We look for a crystal among 9 crystals of space group Im-3m with a density of states near the Fermi level of 1.22 states/eV per atom. A result within 0.03 states/eV per atom counts. Each candidate is calculated on its own with LDA in FLEUR MaX-R8.1. The crystal structures were relaxed with r2SCAN before these calculations. We already know the mean atomic mass for all candidates. The table shows these values.

| candidate | mean atomic mass (u) |
|---|---|
| MnNi4Ge3 | 63.45 |
| TiNi4Ge3 | 62.57 |
| AlNi4Ge3 | 59.96 |
| V7Pt | 68.96 |
| V7Rh | 57.44 |
| V7Cu | 52.52 |
| InNi4Ge3 | 70.94 |
| V7Ru | 57.21 |
| GaNi4Ge3 | 65.30 |

The choice was guided by earlier results for crystals of space group Im-3m. In that group, those with a higher mean atomic mass mostly have a lower density of states near the Fermi level.

1. We start with InNi4Ge3. The result is 0.50 states/eV per atom.
2. This is too low. So we pick a crystal with a lower mean atomic mass: V7Rh, with 57.44 u. It gives 1.23 states/eV per atom.

The value is close enough to 1.22 states/eV per atom. This crystal is the answer.